In this example we have 13 crystals of two elements and want to find one whose band gap is 2.16 eV, within 0.20 eV. The band gap is calculated for one candidate at a time, using PBE+D3 in GPAW 26.7.0. Before these calculations, the crystal structures had already been relaxed with a different method, PBEsol. The table below gives the mean atomic mass of each candidate, a value we already know before the search begins.

<table>
<tr><th>candidate</th><th>structure</th><th>mean atomic mass (u)</th></tr>
<tr><td>AlP</td><td>wurtzite</td><td>29</td></tr>
<tr><td>SnO2</td><td>I4/m</td><td>50</td></tr>
<tr><td>CdSe</td><td>zinc blende</td><td>96</td></tr>
<tr><td>ZnCu</td><td>CsCl type</td><td>64</td></tr>
<tr><td>CdS</td><td>wurtzite</td><td>72</td></tr>
<tr><td>LiCd</td><td>R-3m</td><td>60</td></tr>
<tr><td>In5Sn</td><td>C2/m</td><td>115</td></tr>
<tr><td>NaBr</td><td>rock salt</td><td>51</td></tr>
<tr><td>Si3N4</td><td>P31c</td><td>20</td></tr>
<tr><td>Al2O3</td><td>Pbcn</td><td>20</td></tr>
<tr><td>GaPb</td><td>C2/m</td><td>138</td></tr>
<tr><td>AlPb</td><td>C2/m</td><td>117</td></tr>
<tr><td>Be2C</td><td>antifluorite</td><td>10</td></tr>
</table>

We can let earlier results guide the search. Among crystals of two elements, those with a higher mean atomic mass have mostly shown a smaller band gap.

1. The first candidate is SnO2, and the calculation gives a band gap of 1.85 eV.
2. To bring the value up toward the target, we pick a crystal with a lower mean atomic mass, namely AlP with 29 u. It yields 1.99 eV.

That is close enough to 2.16 eV, which makes this crystal the one we wanted. We needed two runs to find it.